**In search of the right biaxial strain in the (0001) plane: the volume per atom of In5BP2N4 (P3m1)**

Calculations with PBEsol, performed in VASP, are used to locate the biaxial strain in the (0001) plane at which In5BP2N4 (P3m1) has a volume per atom of 16.747 Å³, within 0.050 Å³. Within this study, a crystal can be computed at -2, -1, 0, +1 and +2 % only.

The search begins at +1 %, where the result is 16.608 Å³. It is well established that stretching a crystal usually gives it more volume. As the current result was too low, the setting +2 % was the sensible next choice, and it returned 16.846 Å³. This search finds no suitable setting. The results for the neighbouring settings +1 % and +2 % enclose 16.747 Å³, though neither comes within the tolerance. The nearer result belongs to +2 %, at 16.846 Å³, and a linear interpolation between the pair meets the target at about +1.6 %.